For BiSbTeSe2 (R3m), the biaxial strain in the (0001) plane is sought at which the band gap comes to 0.580 eV within 0.008 eV. The runs use r2SCAN+D3(BJ) in GPAW 26.7.0. The crystal structures were relaxed with PBE+D3(BJ) beforehand. Calculations are available only at the following settings: -1.2, 0, +1.2 and +2.4 %.

The run at 0 % comes first and gives 0.555 eV. The result lies below the target, and one run cannot show which way to move. The run at +1.2 % gives 0.516 eV. Drawing a straight line through the last two results puts the target near -0.8 %. At -1.2 %, the nearest setting, the value is 0.595 eV. The target of 0.580 eV falls between the results for -1.2 % and 0 %, which are neighbours among the available settings. Neither result is within the tolerance, so the search ends without a match. The nearest value, 0.595 eV, comes from -1.2 %, and linear interpolation places the target at about -0.7 %.